For Ge2Sn3C (I-4m2), the share of Sn replaced by Pb is sought at which the density of states near the Fermi level equals 0.173 states/eV per atom to within 0.005 states/eV per atom. The calculations use PBEsol+D3 in GPAW 26.7.0. The crystal structures had been relaxed beforehand with a different method, PBEsol. Only the settings 0, 16.7, 66.7, 83.3 and 100 % are available for runs.

The first run, at 16.7 %, gives 0.199 states/eV per atom. The value is too high, but a single run does not indicate the direction. A second run at 66.7 % gives 0.243 states/eV per atom.

The last step went the wrong way, so the next run is at 0 %, on the other side. It gives 0.173 states/eV per atom. The result lies within the tolerance of the target value, so the search is complete after three runs.